# The formation energy across crystals of three elements and the search for a match

The question here is which of 11 crystals of three elements has a formation energy of -1.1991 eV/atom to within 0.0400 eV/atom. We calculate the formation energy candidate by candidate with PBE, using CP2K. Each candidate's volume per atom is already available from earlier calculations, and we list these values here.

```
candidate,volume per atom (Å³)
Na7LiO4 (P-43m),14.175
Ta4AsP3 (Cm),16.270
Na5Li3O4 (P-43m),12.725
Al3Sb2As (P3m1),28.091
AlGa2P3 (P3m1),20.952
Re3Sb2S3 (P-62m),18.644
TaNbC2 (C2/m),11.242
Al4Pt3Ir (Pm),15.415
In3AsP2 (C222),27.700
InSbSe3 (Immm),26.278
ZrHfO4 (Cmmm),12.750
```

Earlier work on crystals of three elements shows that their volume per atom and formation energy mostly rise together: a larger volume per atom tends to mean a higher formation energy. This informs our choice. We begin with InSbSe3, whose formation energy comes out at -0.2141 eV/atom. Being above the target, this calls for a candidate with a smaller volume per atom. AlGa2P3, at 20.952 Å³, gives -0.5268 eV/atom. The result exceeds the target, which points to a smaller volume per atom. We therefore take Al4Pt3Ir (15.415 Å³) and obtain -0.8564 eV/atom. Since the value is too high, the next candidate should have a smaller volume per atom. We chose ZrHfO4, with 12.750 Å³, and found -3.4884 eV/atom. From a linear estimate based on the last two results, the target corresponds to a volume per atom near 15.068 Å³. The closest remaining candidate is Na7LiO4 (14.175 Å³), which yields -1.2086 eV/atom. This meets the target of -1.1991 eV/atom within the tolerance, so the search ends with this crystal.